Among 9 crystals of space group I-43d, one with an elastic constant C12 of 80 GPa is sought, within 3 GPa. The candidates are calculated one by one with PET-OMat-S in UPET 0.3.1. Previously calculated values of the mean nearest-neighbour distance are shown below. Each row is one candidate.

\begin{tabular}{lr}
\hline
candidate & mean nearest-neighbour distance (Å) \\
\hline
Si3N4 & 1.76 \\
Hf3P4 & 2.66 \\
Hf3As4 & 2.76 \\
Si3Sb4 & 2.64 \\
Sr4Pb3 & 3.45 \\
Sr4Sn3 & 3.41 \\
Sr4P3 & 3.06 \\
Sr4As3 & 3.15 \\
Sn3N4 & 2.08 \\
\hline
\end{tabular}

The choice of candidate relies on earlier results for crystals of space group I-43d. In those results, the elastic constant C12 is mostly lower where the mean nearest-neighbour distance is larger. The search starts with Sr4P3. The result is 18 GPa. The value is too low. The next crystal, Si3Sb4, has a smaller mean nearest-neighbour distance of 2.64 Å. The result is 33 GPa. This is too low. So a crystal with a smaller mean nearest-neighbour distance is next: Sn3N4, with 2.08 Å. It gives 79 GPa. The search is complete after three runs. This crystal meets the target.